To see at which pressure Mg4As2O9 (P-3) attains a density of 4.32 g/cm³, within 0.01 g/cm³, we run a sequence of calculations with PBE in the unnamed plane-wave code. We should keep in mind that runs can only be made at the following settings: 0, 2, 4, 6 and 8 GPa.

The first calculation is done at 8 GPa. It gives 4.48 g/cm³.
The value so far is too high. Since pressure raises the density, the next setting should lie on the side this indicates, and so we take 6 GPa, which gives 4.43 g/cm³.
From a linear estimate based on the last two runs, the target should lie near 1.6 GPa. The run at 2 GPa, as close as the settings allow, gives 4.32 g/cm³.
That meets the tolerance, and we can stop after three runs.